Runs with PBEsol in the unnamed code are used to find a crystal with a minimum optical phonon frequency of 34.41 cm⁻¹, within 3.00 cm⁻¹. There are 8 crystals of space group Cm that contain nitrogen to choose from, and they are calculated one at a time. The bulk modulus of each candidate is known from earlier calculations. The table lists these values.

| candidate | bulk modulus (GPa) |
|---|---|
| SiGeSnN4 | 228.02 |
| GaInN2 | 157.12 |
| Al2In4P3N3 | 101.57 |
| Y2ScAlN4 | 172.33 |
| AlGa3P2N2 | 120.02 |
| Al5Ga3As4N4 | 96.26 |
| Sc3AlGaN5 | 214.50 |
| TiW2CN2 | 372.14 |

For crystals of space group Cm that contain nitrogen, earlier results link bulk modulus and minimum optical phonon frequency. A higher value of one mostly comes with a higher value of the other. The choice of candidates follows this.

Candidate 1 is AlGa3P2N2, with a minimum optical phonon frequency of 99.53 cm⁻¹. The target is lower than this. A lower bulk modulus is needed. Al5Ga3As4N4, with 96.26 GPa, yields 35.16 cm⁻¹. This value is close enough to the target. No further crystal is checked.